### Selection of a crystal from crystals with the rock-salt structure by its maximum zone-centre phonon frequency without LO shift

The aim is to find which of 13 crystals with the rock-salt structure has a maximum zone-centre phonon frequency without LO shift of 182.01 cm⁻¹ within 10.00 cm⁻¹. Calculations with PET-OMAD-S in UPET 0.3.1 treat the candidates one after the other.

The following table gives the known mean atomic mass of each candidate.

| candidate | mean atomic mass (u) |
|---|---|
| MgO | 20.2 |
| MgSe | 51.6 |
| SrSe | 83.3 |
| MgTe | 76.0 |
| VO | 33.5 |
| InSe | 96.9 |
| HfN | 96.2 |
| MgS | 28.2 |
| BaSe | 108.2 |
| AgBr | 93.9 |
| CaSe | 59.5 |
| RbCl | 60.5 |
| TlCl | 119.9 |

The choice of candidates follows a trend seen in earlier results for crystals with the rock-salt structure. In these, a higher mean atomic mass usually comes with a lower maximum zone-centre phonon frequency without LO shift.

1. The search begins with RbCl, which yields 111.32 cm⁻¹.
2. To bring the value up, we move to MgSe, which has a lower mean atomic mass (51.6 u). Its result is 188.38 cm⁻¹.

The value matches the target of 182.01 cm⁻¹ within the tolerance, so this crystal ends the search after two runs.